### Transverse speed of sound across crystals that contain gadolinium: locating a match

Here 12 crystals that contain gadolinium are searched for a transverse speed of sound of 2.115 km/s, within 0.040 km/s. PBEsol runs in VASP take them one after another. Earlier calculations give the mean nearest-neighbour distance of each candidate:

```
candidate,structure,mean nearest-neighbour distance (Å)
GdCu,CsCl type,2.984
GdY2N3,P-3m1,2.436
GdAuSn,half-Heusler,2.894
GdP,rock salt,2.827
Gd2O3,P-4m2,2.286
GdNiSb,half-Heusler,2.732
GdSb,rock salt,3.086
GdBi,rock salt,3.147
GdPt3,Cu3Au type,2.885
GdZn,CsCl type,3.063
GdAs,rock salt,2.903
LiGd,CsCl type,3.192
```

Among crystals that contain gadolinium, those with a larger mean nearest-neighbour distance mostly have a lower transverse speed of sound, according to earlier results. The choice follows that.

A first run on GdNiSb returns a transverse speed of sound of 2.541 km/s. Above target, so GdAs is chosen for its larger mean nearest-neighbour distance of 2.903 Å. It yields 2.551 km/s. The rule of thumb fails for GdAs, whose result drifted from the target. More than mean nearest-neighbour distance is at work. To bring the value down, the next candidate has a larger mean nearest-neighbour distance: GdSb (3.086 Å). It returns 2.114 km/s. With this result, the crystal sought is identified.